Which of 11 crystals of three elements has an effective electron mass of 1.00 mₑ, within 0.04 mₑ? The effective electron mass is calculated with GLLB-SC in GPAW, one candidate at a time. Structures used here come from an earlier relaxation with r2SCAN.

Known band gap of the candidates, from earlier calculations:

| candidate | structure | band gap (eV) |
|---|---|---|
| Cd2PbSe3 | P3m1 | 1.8 |
| Cd3Se2S | R3 | 1.7 |
| TaNO | P2_1/c | 3.6 |
| BaZrO3 | cubic perovskite | 6.2 |
| Cs2PtI6 | Fm-3m | 1.1 |
| Zn3HgTe4 | P3m1 | 0.8 |
| ZrSnSe4 | I-4 | 2.0 |
| MgZn3Se4 | P3m1 | 2.6 |
| Hf3TiO8 | I-42m | 5.7 |
| KBrO3 | R3m | 5.8 |
| Si22SnC | Amm2 | 0.7 |

In earlier results for crystals of three elements, those whose band gap is larger mostly have a larger effective electron mass. The selection follows this rule, restricted to crystals of three elements.

Starting with Cd3Se2S, the calculated effective electron mass is 0.12 mₑ. The next candidate, TaNO, has a larger band gap of 3.6 eV and gives 1.01 mₑ. With this result the crystal meets the target of 1.00 mₑ, after two runs in all.